The task was to find which of 9 point defects in crystals that contain nitrogen had a defect formation energy of -2.460 eV, within 0.400 eV. The defect formation energy was calculated with SevenNet-0+D3(BJ) in SevenNet 0.13.0 for one candidate at a time. Earlier calculations had given the maximum shift of a host atom for each candidate, as shown in the following table.

\begin{tabular}{lrrr}
\hline
candidate & crystal structure & defect & max. shift of a host atom (Å) \\
\hline
AlIn3N4 & Pm & Ar interstitial, cell of 33 atoms & 1.06 \\
Ga3AsN2 & Cmc2\_1 & F interstitial, cell of 37 atoms & 0.78 \\
YSc2AlN4 & R3m & Sc vacancy (site 2 of 2), cell of 31 atoms & 0.15 \\
Hf3N4 & I-43d & Li interstitial, cell of 29 atoms & 0.23 \\
BN & wurtzite & H interstitial, cell of 37 atoms & 0.36 \\
Al3NO3 & R-3m & Al vacancy (next to 1 N and 3 O), cell of 27 atoms & 0.14 \\
SrN6 & Fddd & N vacancy (2-fold site), cell of 55 atoms & 0.66 \\
Sc2InN3 & I4/mmm & O interstitial, cell of 31 atoms & 0.33 \\
LiNO3 & R-3c & N-on-Li antisite, cell of 40 atoms & 0.06 \\
\hline
\end{tabular}

Earlier results for point defects in crystals that contain nitrogen showed that those with a larger maximum shift of a host atom mostly had a lower defect formation energy, and this was used to guide the choice of candidates.

First, the O interstitial in Sc2InN3 was calculated, giving a defect formation energy of 0.774 eV.

This was too high, so a crystal with a larger maximum shift of a host atom was chosen next: the N vacancy in SrN6, whose maximum shift of a host atom was 0.66 Å. It gave -0.473 eV.

Since the result was above the target, I moved to a larger maximum shift of a host atom and took the F interstitial in Ga3AsN2 (0.78 Å). This gave -2.574 eV.

This crystal was therefore the one sought, found after three runs.